Using PBEsol in FLEUR, we searched for the biaxial strain in the (0001) plane that brings the band gap of YScAl2O6 (P-3m1) to 3.87 eV, with a tolerance of 0.01 eV. Structural relaxation had already been carried out with PBE before these values were calculated. Only the settings -3, -2, -1 and 0 % were available for runs, and no values between them have been computed.

The first run, at 0 %, gave 3.71 eV. Since the first result was too low and had come from a setting at the edge of the range, every remaining candidate lay on a single side of it. The search moved to −2 %, and this run gave 3.87 eV. That is close enough to the target of 3.87 eV, and no further runs were needed.